# Finding the pressure that gives TaNbO5 (I4mm) a set minimum direct gap

Target: a minimum direct gap of 1.44 eV for TaNbO5 (I4mm), within 0.01 eV. Calculations with RPBE in VASP 6.6.1 search over pressure. All crystal structures had first been relaxed with PBEsol. The search is limited to runs at 0, 2, 4, 6 and 8 GPa.

Starting at 2 GPa gives 1.40 eV. Too low so far. With a single run the direction is unknown, so 4 GPa is tried next: 1.44 eV. The result lies within tolerance, and the search is complete after two runs.